We wish to know the share of Co replaced by Pd at which the density of TiV3Co4Si4 (Pm) comes to 6.6 g/cm³, give or take 0.1 g/cm³. Calculations with PBEsol, carried out in VASP, will settle the question. Runs are available at 0, 25, 50, 75 and 100 % only, so the answer must be sought among these settings.

At 75 % the calculation gives 7.2 g/cm³. Since the result is too high and its trend is not yet known, a second calculation is carried out at 25 %, giving 6.7 g/cm³. The value is now close enough to 6.6 g/cm³, and no further runs are needed.